I search for the strain along [0001] under uniaxial stress that gives MgZnO2 (P3m1) a volume per atom of 12.39 Å³ (tolerance 0.01 Å³), calculating with PET-OMat-S in UPET 0.3.1. The settings available to me are -1.5, -0.75, 0, +0.75 and +1.5 %, and no others.

Run 1, at 0 %, gives 12.31 Å³. The last result is too low, and stretching a crystal usually gives it more volume. I therefore chose +0.75 % as the next setting. Result: 12.35 Å³. Drawing a straight line through the last two results, I expect the target near +1.50 %. I run the closest setting, +1.5 %, and get 12.39 Å³. This is close enough to 12.39 Å³, and the search ends.